Using VASP with PBEsol, we screen 14 crystals that contain lead one by one for a volume per atom of 31.9 Å³ within 0.8 Å³. The table gives the known mean atomic mass of every candidate.

```
candidate           mean atomic mass (u)
SrSnPb (P6_3/mmc)                    138
SrCaPb2Se6 (I-42m)                   102
MgPbN2 (R-3m)                         65
TiSiPb2O6 (P4/mmm)                    59
ZrTiPb2O6 (I4mm)                      65
YbPbTe2 (R-3m)                       159
CaLaSn5Pb (Pmm2)                     122
MgPbO2 (P4/nmm)                       66
MgPbSeC (R3m)                         81
NbRuPb2O6 (I4/m)                      70
NaPb5 (P-42_1m)                      176
Hg4PbTe4Se (R3m)                     160
Cd2Pb3Se5 (C2/m)                     124
Si5Ge6Pb (Pmm2)                       65
```

The choice is guided by earlier results for crystals that contain lead: those with a higher mean atomic mass mostly have a larger volume per atom.

1. First, SrCaPb2Se6 is calculated: 30.2 Å³.
2. Too low. A higher mean atomic mass is needed, so Cd2Pb3Se5 (mean atomic mass 124 u) is calculated, giving 26.0 Å³.
3. Contrary to the rule of thumb, Cd2Pb3Se5 moved the result away from the target. The mean atomic mass alone does not decide, and the search goes on. Since the value lies below the target, we turn to YbPbTe2, whose mean atomic mass is higher at 159 u. It gives 32.1 Å³.

This crystal is the one sought, and the search ends.